# Finding the biaxial strain in the (110) plane at which TiPtGe (half-Heusler) reaches a target strain normal to the plane

The biaxial strain in the (110) plane is sought at which the strain normal to the plane of TiPtGe (half-Heusler) reaches −1.378 %, within 0.300 %. This is answered by calculations with r2SCAN in VASP. No settings other than -3, -1.5, +1.5 and +3 % can be used for the runs.

At −3 %, a first value of 2.546 % is obtained. The present value is too high. The side to search is set by a known relation: a crystal that is stretched in a plane usually gets thinner across it. Accordingly +1.5 % is used. It yields −1.292 %. The tolerance is met, so no further runs are needed.